Sought: the pressure at which NbRuW2O8 (Cmmm) has a mean nearest-neighbour distance of 1.961 Å, within 0.001 Å. Calculations with PET-MAD-S 1.6 in UPET. Calculations can be run at 0, 3, 6, 9 and 12 GPa and at no other settings.

At 0 GPa: 1.976 Å.

It is known that pressure usually brings the atoms closer together. With the value too high, this favours 6 GPa, which gives 1.961 Å.

Done: 6 GPa, 1.961 Å, after two runs.